Among 11 crystals of two elements, we look for one with a density of 6.966 g/cm³, to within 0.200 g/cm³. Each candidate is calculated in turn with LDA, using CP2K 2026.2.

The mean atomic mass is already known for each candidate, as listed below.

\begin{tabular}{lrr}
\hline
candidate & structure & mean atomic mass (u) \\
\hline
InSe & C2/m & 96.9 \\
SiGe & Pmma & 50.4 \\
GeS & rock salt & 52.3 \\
NiSe & R3m & 68.8 \\
Hg2Pb & P6/mmm & 202.8 \\
GaAs & rock salt & 72.3 \\
Cs2Te & P6\_3/mmc & 131.1 \\
LaCd4 & I4/mmm & 117.7 \\
AlP & rock salt & 29.0 \\
GaS & P6\_3mc & 50.9 \\
TiAl3 & C2/m & 32.2 \\
\hline
\end{tabular}

In earlier results for crystals of two elements, the mean atomic mass and the density mostly rise together: a higher mean atomic mass tends to come with a higher density. This informs which candidate we take.

For Hg2Pb, the first candidate, the density is 13.857 g/cm³. We are above the target, so we move to a lower mean atomic mass and take InSe (96.9 u). The result is 6.450 g/cm³. The straight line through the two most recent results meets the target at a mean atomic mass near 104.3 u. So LaCd4 is next, at 117.7 u, and it gives 8.072 g/cm³. After three runs, the search ends without a match. Going by the results so far and the rule we used to guide the search, the crystal we want should have a mean atomic mass between 96.9 u and 117.7 u. None of the untried candidates lies in that interval. The closest result was that of InSe, at 6.450 g/cm³.